# Screening films that contain titanium for a chosen surface energy

Among 12 films that contain titanium, we look for a surface energy of 2.4 J/m² within 0.1 J/m². Candidates are run one after another, with rigid-ion Morse in LAMMPS. Here is the mean nearest-neighbour distance of each candidate, taken from earlier calculations.

| candidate | crystal structure | film | mean nearest-neighbour distance (Å) |
|---|---|---|---|
| ZrTi3O8(100) | Cmmm | 9.9 Å | 1.912 |
| TiO2(001) | rutile | 4.4 Å | 1.810 |
| BaSrTiO4(100) | I4mm | 9.8 Å | 2.152 |
| TiZnO3(0001) | R-3 | 9.4 Å | 1.925 |
| Sr2TiO4(100) | I4/mmm | 9.7 Å | 2.112 |
| TiCoO3(0001) | R-3 | 9.3 Å | 1.932 |
| MgTiO3(0001) | R-3 | 14.0 Å | 1.873 |
| SrCaTi2O6(100) | I-42m | 10.9 Å | 2.003 |
| ZrTiO4(100) | C2/m | 18.2 Å | 1.918 |
| TiSnO4(100) | Pmn2_1 | 6.2 Å | 1.846 |
| MgTi2O5(001) | Cmcm | 15.2 Å | 1.856 |
| TiSiO4(010) | Cmmm | 15.7 Å | 1.812 |

Among films that contain titanium, mean nearest-neighbour distance and surface energy mostly move in opposite directions: a larger mean nearest-neighbour distance tends to mean a lower surface energy. This guides our choice.

The first candidate is TiCoO3(0001). Its surface energy comes out as 1.0 J/m².

Too low. Next is TiO2(001), whose mean nearest-neighbour distance is smaller, at 1.810 Å. The result is 2.4 J/m².

The result meets the target of 2.4 J/m², so this is our crystal.